Which of 13 crystals of four elements has a band gap of 1.60 eV, within 0.10 eV? We calculate the band gap for one candidate at a time, with r2SCAN in the unnamed code. Each candidate's mean atomic mass is known in advance. It is listed below.

| candidate | structure | mean atomic mass (u) |
|---|---|---|
| AlInSbP | R3m | 73.6 |
| Al3GaInAs5 | R3m | 64.0 |
| SrIr2PbO6 | Pmn2_1 | 77.5 |
| KLiTa2O6 | R3 | 50.4 |
| HfSi2Ge3N8 | Pm | 40.3 |
| V2Mo8Si3Ge3 | C2 | 73.2 |
| Mg3TeSeS | P3m1 | 51.9 |
| Si2GeSnO8 | P1 | 31.3 |
| TaMoCO | P3m1 | 76.2 |
| Hf6TaC4N3 | R3m | 95.9 |
| Ba3HfTi2O9 | Cmmm | 55.3 |
| Cs2PtI2Cl2 | Cmmm | 112.2 |
| BaMg2Hg3O6 | C2/m | 73.6 |

Among crystals of four elements, a higher mean atomic mass mostly goes with a smaller band gap. Earlier results show this. It guides our choice.

Our first choice is KLiTa2O6. The calculated band gap is 3.46 eV.

This lies above the target. So we move to a higher mean atomic mass. SrIr2PbO6 has 77.5 u and gives 0.00 eV.

The straight line through the last two results reaches the target at a mean atomic mass of about 65.0 u, and Al3GaInAs5 (64.0 u) is closest among those left. It gives 0.94 eV.

A linear estimate through the two most recent results gives a mean atomic mass of about 54.5 u. Of the candidates still available, Ba3HfTi2O9 lies nearest at 55.3 u, and its result is 2.51 eV.

This search finds no crystal. The results so far suggest a mean atomic mass between 55.3 u and 64.0 u. The rule of the search suggests the same. But no candidate left to try lies in that range. Of all results, Al3GaInAs5 came closest, at 0.94 eV.